For CeO2 (fluorite), the goal is a band gap of 1.98 eV, with a tolerance of 0.01 eV. The setting to vary is the biaxial strain in the (001) plane, and each run is a PBEsol calculation in VASP 6.6.1. The available runs cover -1.5, -0.75, 0, +0.75 and +1.5 % and nothing in between.

We start at 0 % and obtain 1.96 eV. That is too low, and a single run does not show which way to go, so a second run follows at -0.75 %. It gives 1.98 eV. This lies close enough to the target to end the search.